The task is to identify which of 10 films with (110) faces that contain niobium has a work function of 4.569 eV, within 0.050 eV. The work function is calculated for one candidate at a time with PBE in Quantum ESPRESSO 7.5. Earlier calculations provide the mean nearest-neighbour distance for each candidate. These values are given in the following table.

| candidate | crystal structure | film | mean nearest-neighbour distance (Å) |
|---|---|---|---|
| Nb6C5(110) | C2/m | 9.1 Å | 2.092 |
| NbTe4(110) | P4/mcc | 14.0 Å | 2.863 |
| TiNb(110) | – | 9 Å, Ti at the surface | 2.728 |
| NbC(110) | zinc blende | 6.8 Å | 2.034 |
| NbAlRu2(110) | P4/mmm | 4.4 Å | 2.578 |
| TiNbCN(110) | P4/mmm | 6.6 Å | 2.119 |
| TiTaNbC3(110) | I4mm | 4.4 Å | 2.146 |
| Ta2NbRu3(110) | P4/mmm | 4.3 Å | 2.593 |
| TaNb3(110) | Fm-3m | 4.7 Å | 2.705 |
| Nb(110) | bcc | 14.0 Å | 2.806 |

For films with (110) faces that contain niobium, earlier results indicate that the work function is mostly larger where the mean nearest-neighbour distance is larger. This trend is used to select the next candidate.

The initial candidate is TaNb3(110), which gives 4.438 eV.

To raise the result, the next crystal has a larger mean nearest-neighbour distance: Nb(110), at 2.806 Å. Its calculation gives 4.536 eV.

This crystal matches the target of 4.569 eV within the tolerance. The search ends after two runs.